## Finding a crystal with a target formation energy among crystals of space group P2/m

Which of the 10 crystals of space group P2/m has a formation energy within 0.060 eV/atom of −0.549 eV/atom? I calculated the candidates in turn with optB88-vdW, using CP2K. The candidates and their known mean atomic masses are as follows.

```
candidate     mean atomic mass (u)
CaLuScTe2Se2                 96.16
ZnHgPb6Se8                  133.81
ZnHgPb6S8                   110.35
TaNb2ReS8                    67.45
ZrHfTi2S8                    51.83
Ge4Te2SeS                    82.09
TaSnS4                       71.32
YScAl2N4                     30.48
MoSnTe4                     120.84
Sn3Pb5Se8                   126.49
```

The choice of the next candidate is guided by earlier results for crystals of space group P2/m, in which a higher mean atomic mass mostly coincided with a higher formation energy.

The first candidate is TaSnS4, with a calculated formation energy of −0.880 eV/atom. Since the result is below the target, I chose a crystal with a higher mean atomic mass, namely CaLuScTe2Se2 (96.16 u), which gave −1.687 eV/atom. For CaLuScTe2Se2, the outcome departed from the target instead of approaching it, indicating that the mean atomic mass is only a rough guide. Since the result is below the target, I chose a crystal with a higher mean atomic mass, namely ZnHgPb6Se8 (133.81 u), which gave −0.524 eV/atom. This crystal is therefore the one that was sought.